Which strain along [010] under uniaxial stress gives MgSiO3 (C2/c) the transverse strain we want

At what strain along [010] under uniaxial stress does the transverse strain of MgSiO3 (C2/c) come to -0.18 % (within 0.05 %)? To find out, we ran rigid-ion Morse calculations in LAMMPS 22 Jul 2025. The available settings are -2, -1, +1 and +2 %, and no others can be run.

At +2 %, the first calculation gives -0.42 %.

We know that a crystal that is stretched in one direction usually shrinks across it. With the current value too low, that points toward +1 %, which comes out at -0.21 %.

The target of -0.18 % is met within the tolerance, and the search ends here.